# How the biaxial strain in the (100) plane must be set to reach the wanted density in CuInS2 (I-42d)

Task: determine the biaxial strain in the (100) plane for which the density of CuInS2 (I-42d) equals 4.740 g/cm³ to within 0.005 g/cm³, using PET-OMat-S calculations in UPET. Calculations can only be run at the following settings: -3, -2, -1 and 0 %.

At -2 % the result is 4.702 g/cm³. The current result is too low. Given that stretching a crystal usually lowers its density, -3 % is the sensible next choice, and it yields 4.741 g/cm³. That is close enough to the target, so we stop here.